Goal: a mean nearest-neighbour distance of 1.88 Å, to within 0.03 Å. The candidates are 14 crystals of three elements. vdW-DF-cx calculations in SIESTA 5.4.2 are run for one at a time. The mean atomic mass of each candidate is already known:

| candidate | mean atomic mass (u) |
|---|---|
| Rb3TaO8 (I-42m) | 47.11 |
| GaInSe2 (P-6m2) | 85.62 |
| Ni2PI (P-6m2) | 68.81 |
| In2SbP (R3m) | 95.59 |
| SnPbTe2 (P4/mmm) | 145.28 |
| Hf2TiS6 (C2/m) | 66.36 |
| TiAl3O6 (R3) | 22.48 |
| Al2NiRu (P4/mmm) | 53.43 |
| HfTa3C4 (Pm-3m) | 96.17 |
| AlIn2P3 (P-3m1) | 58.26 |
| Mg3Sb2P4 (P-43m) | 48.93 |
| Mg2PBr (R3m) | 39.87 |
| H4NF (P6_3mc) | 6.17 |
| Sc2AlN3 (I-4m2) | 26.49 |

Earlier results for crystals of three elements show a trend. Those with a higher mean atomic mass mostly have a larger mean nearest-neighbour distance. This guides the choice.

We start with Hf2TiS6. The result is 2.48 Å. That is too high. So a crystal with a lower mean atomic mass comes next: TiAl3O6, whose mean atomic mass is 22.48 u. It gives 1.89 Å. That is close enough to 1.88 Å. The search ends after two runs.